Among 11 crystals that contain aluminium, we seek one whose band gap equals 1.19 eV within 0.07 eV, evaluating the candidates one after another with PBE+D3 in VASP. Before these calculations, the structures had been relaxed with PBE.

Each candidate's mean atomic mass, already known, appears in the table below.

```
candidate	structure	mean atomic mass (u)
Li2AlGaGe2	F-43m	42.64
AlGaIn3As3N2	Cm	69.39
Al2AsP	R3m	39.96
InAlN2	P3m1	42.45
AlGaIn2S6	Cm	51.87
Al2AsP	P-4m2	39.96
AlGa2In2P5	R3m	55.09
Al2Ga2Sb3As	R3m	79.20
Al2In2Sb3As	R3m	90.48
AlGaIn2O6	R3	42.23
AlGa3In4O12	R3	44.37
```

The choice of candidates was guided by earlier results for crystals that contain aluminium, in which a higher mean atomic mass mostly came with a smaller band gap. We begin with AlGaIn3As3N2, which gives 0.00 eV. Since the result lies below the target, we turn to a crystal with a lower mean atomic mass, namely AlGaIn2O6 (42.23 u), which yields 1.97 eV. From the last two results, a linear estimate suggests a mean atomic mass of about 52.98 u. Among the remaining crystals, AlGaIn2S6 (51.87 u) lies nearest and gives 1.16 eV. Since this result lies within the tolerance, the crystal is the one sought, and no further candidates were needed.